Tuning the density of Sc2TeSe2 (R3m) through the biaxial strain in the (0001) plane

The task was to set the biaxial strain in the (0001) plane so that Sc2TeSe2 (R3m) had a density of 5.17 g/cm³, within 0.01 g/cm³. Calculations with PBE+D3(BJ) in VASP answered it. We could run the calculations at -1.5, -1, -0.5 and 0 % and at no other settings.

The search began at −0.5 %, which gave 5.09 g/cm³.

Stretching a crystal usually lowers its density. The value so far was too low, so this fixed the side to search. We ran −1.5 % and obtained 5.17 g/cm³. This was within the tolerance. The search stopped.